We ask which of 14 crystals of space group I4/mmm has a mean nearest-neighbour distance of 3.0550 Å, within 0.0400 Å. The mean nearest-neighbour distance is calculated with PBEsol in VASP 6.6.1, one candidate at a time.

The known mean atomic mass of each candidate is shown below.

| candidate | mean atomic mass (u) |
|---|---|
| CsCr2P2 | 59.8 |
| Nb2O5 | 38.0 |
| TiRu3 | 87.8 |
| Ba2HfS4 | 83.1 |
| ZrPd2 | 101.4 |
| HfTa2C3 | 96.1 |
| EuCo2P2 | 66.4 |
| Nd2NiO4 | 58.7 |
| Mg4CuSe5 | 55.6 |
| Sr2Cu3Cl2O4 | 45.5 |
| Zr2Cd | 98.3 |
| VPd3 | 92.6 |
| Ba2HfSe2S2 | 96.5 |
| AgPb3 | 182.4 |

Earlier results for crystals of space group I4/mmm show that those with a higher mean atomic mass mostly have a larger mean nearest-neighbour distance. This trend guides the choice among the candidates.

The search starts with Nd2NiO4, whose mean nearest-neighbour distance is found to be 2.1247 Å.

Since the value is too low, we move to a crystal with a higher mean atomic mass, namely AgPb3 at 182.4 u. Its result is 3.3407 Å.

As the value is too high, the next candidate should have a lower mean atomic mass. For Zr2Cd, with 98.3 u, the calculation gives 3.0335 Å.

The search thus ends with this crystal, which matches the target of 3.0550 Å within the tolerance. In total it took three runs.